# Finding a suitable maximum atomic spin moment among crystals of the WC type

Which of 8 crystals of the WC type has a maximum atomic spin moment of 2.8 μB, within 0.1 μB? The maximum atomic spin moment was calculated for one candidate at a time with PBE in GPAW 26.7.0. The crystal structures used here had previously been relaxed with PBEsol. Earlier calculations provide the density of states near the Fermi level for every candidate, as given in the following table.

```
candidate  DOS within 0.2 eV of the Fermi level (states/eV per atom)
FeCu                                                            0.78
FeNi                                                            0.91
VC                                                              0.91
FePt                                                            0.76
CoAg                                                            1.03
HfV                                                             1.38
FePd                                                            0.88
CoRh                                                            1.20
```

Earlier results for crystals of the WC type show that those with a higher density of states near the Fermi level mostly have a smaller maximum atomic spin moment. This tendency guides the choice of the next candidate.

The first candidate is VC, whose maximum atomic spin moment comes out as 0.4 μB.

As the result falls short of the target, the search moves to a lower density of states near the Fermi level. The next candidate, FePt (0.76 states/eV per atom), yields 2.8 μB.

Since the value is within the tolerance, this crystal is identified as the one sought, and no further candidates need to be examined.